Exercise: search 12 crystals of space group P3m1 that contain sulfur for a minimum direct gap of 1.299 eV. The tolerance is 0.050 eV. We calculate one candidate at a time with HSE06@PBE in GPAW 26.7.0. Before these calculations, all structures had been relaxed with PBE. We already have the mean atomic mass for each crystal. It is shown in the table.

| candidate | mean atomic mass (u) |
|---|---|
| CaZn2HgS4 | 62 |
| RbLiS2 | 39 |
| CsLiS2 | 51 |
| Zn8SeS7 | 52 |
| Zn3Cd2Hg3S8 | 80 |
| NaLiS2 | 24 |
| Mg2Zn3Hg3S8 | 69 |
| ZnPb2Te2S | 128 |
| KLiS2 | 28 |
| ZnBeS2 | 35 |
| Zn8Te3SeS4 | 70 |
| Zn2BeHgS4 | 59 |

Among crystals of space group P3m1 that contain sulfur, a higher mean atomic mass mostly goes with a smaller minimum direct gap. This is known from earlier results. It helps us choose the next candidate. A first calculation for NaLiS2 yields a minimum direct gap of 2.066 eV. This is too high. So we choose a crystal with a higher mean atomic mass: CsLiS2, with 51 u. It gives 2.213 eV. This is unexpected. The result for CsLiS2 is further from the target, although its mean atomic mass pointed the other way. Other factors besides the mean atomic mass must matter. We carry on. We are above the target. We therefore move to a higher mean atomic mass. The candidate Zn3Cd2Hg3S8 has 80 u and gives 1.157 eV. We draw a straight line through the last two results. It reaches the target near a mean atomic mass of 76 u. The closest candidate left is Zn8Te3SeS4 (70 u), which gives 1.276 eV. The value matches the target within the tolerance. This crystal is the one sought, found after four runs.